### Search over strain along [001] under uniaxial stress for a chosen transverse strain of InPt2P (Pmn2_1)

Question: at which strain along [001] under uniaxial stress does the transverse strain of InPt2P (Pmn2_1) reach 0.9 %, within 0.1 %? I answer it with PET-OMAD-S calculations in UPET 0.3.1. Runs are possible at -2, -1, +1 and +2 % only, so I have to work with those points.

The first setting I try is -1 %. Result: 0.5 %. The value so far is too low. Since a crystal that is stretched in one direction usually shrinks across it, I moved to -2 %, which gives 0.9 %. The result matches the target of 0.9 % closely enough, so I end the search.